Search for a target elastic constant C44 among crystals of four elements

The aim is to find, among 12 crystals of four elements, a crystal whose elastic constant C44 equals 204.1 GPa to within 5.0 GPa. Candidates are evaluated successively by PBEsol calculations with VASP.

Earlier calculations provide the volume per atom for every candidate, as summarised in the following table.

| candidate | structure | volume per atom (Å³) |
|---|---|---|
| Na3CaLaSe4 | P-43m | 32.091 |
| AlGa3Sb2As2 | P-4m2 | 25.754 |
| GaIn3Sb2P2 | R3m | 28.332 |
| Sc2Ni2SnTe | R3m | 18.484 |
| Al2GaBN4 | I-4 | 9.375 |
| AlIn3SbAs3 | P3m1 | 28.378 |
| Y2Sc4InN7 | I4mm | 12.371 |
| BaSrPCl | P4/mmm | 30.573 |
| Al2GaAsN2 | P3m1 | 13.746 |
| Sr2NiCuSb2 | P-6m2 | 24.994 |
| Ga2BSbAs2 | I-4m2 | 21.126 |
| AlGa3InP5 | R3m | 21.172 |

As earlier results for crystals of four elements show, candidates whose volume per atom is larger usually have an elastic constant C44 that is lower. The search is steered by this trend.

1. The search starts with Sr2NiCuSb2, which gives 31.0 GPa.
2. This result is too low, so a crystal with a smaller volume per atom is chosen next: Al2GaBN4, with a volume per atom of 9.375 Å³. It gives 202.0 GPa.

Accordingly, this is the crystal in question, and the search ends here.